The aim is to find the pressure at which the mean nearest-neighbour distance of Si3GeC2 (Cmc2_1) reaches 1.946 Å within 0.003 Å. Each run uses PBEsol in VASP 6.6.1. Only the settings 0, 4, 8 and 16 GPa are available for calculation.

A first calculation at 0 GPa gives 1.974 Å. The last result was too high. The relevant physical fact is that pressure usually brings the atoms closer together. Accordingly, 4 GPa was chosen next. This run gave 1.959 Å. A linear estimate gives about 7.5 GPa. The nearest setting that can be used is 8 GPa. It gives 1.945 Å. This result matches the target of 1.946 Å within the tolerance. The search ends here, after three runs.